Calculations with PBEsol+D3(BJ) in SIESTA were performed for one candidate at a time, in order to identify among 8 crystals that contain selenium one whose minimum direct gap is 0.485 eV, within 0.040 eV. The crystal structures had previously been relaxed with r2SCAN+D3(BJ).

For all candidates, the mean atomic mass is known in advance, as listed below.

| candidate | structure | mean atomic mass (u) |
|---|---|---|
| Ga4SeS3 | Cm | 57 |
| Al4TeSe2S | P3m1 | 53 |
| AlSe | C2/m | 53 |
| GaIn3Se2S2 | R3m | 80 |
| GaInSe2 | P-6m2 | 86 |
| Ga2SeS | P-3m1 | 63 |
| Ga4TeSe2S | P3m1 | 75 |
| In4Se3S | Pm | 91 |

Among crystals that contain selenium, a higher mean atomic mass has been found in earlier results to go mostly with a smaller minimum direct gap, and the choice of candidates was guided accordingly.

A value of 1.371 eV was obtained for the first candidate, Ga4SeS3.

A crystal with a higher mean atomic mass was needed after this high value, and GaIn3Se2S2, at 80 u, was calculated, giving 0.506 eV.

Since the result corresponds to the target of 0.485 eV, this crystal was taken as the one sought.